### Searching among crystals of space group P4/mmm for a crystal with a set effective hole mass

Goal: one of 12 crystals of space group P4/mmm with an effective hole mass of 1.4 mₑ, within 0.1 mₑ. Candidates are calculated singly with LDA in FLEUR MaX-R8.1. The crystal structures used here had been relaxed beforehand with PBEsol. I list below the known minimum direct gap of the candidates, as obtained in earlier calculations.

```
candidate  minimum direct gap (eV)
Ti2GePbO6                     1.81
CsPbBrCl2                     1.47
Ba2TaGaO6                     1.63
Cs2SnPbI6                     0.59
Mg5ZnSe6                      0.83
Tl2SnPbI6                     0.46
K3BaSe2Cl                     0.85
Li2PdBr4                      0.57
MgZrAl2O6                     2.65
HfTiPb2O6                     1.62
ScAlN2                        0.56
Cs3I2Br                       3.67
```

Among crystals of space group P4/mmm, a larger minimum direct gap has mostly gone with a larger effective hole mass in earlier results, and this guides my choice.

My first run is for K3BaSe2Cl, and the result is 0.5 mₑ. Too low, so I move to a larger minimum direct gap and pick MgZrAl2O6 (2.65 eV). The result is 1.7 mₑ. That is too high, so I take a crystal with a smaller minimum direct gap next: Ba2TaGaO6, whose minimum direct gap is 1.63 eV. It gives 1.4 mₑ. With this crystal the search is complete after three runs.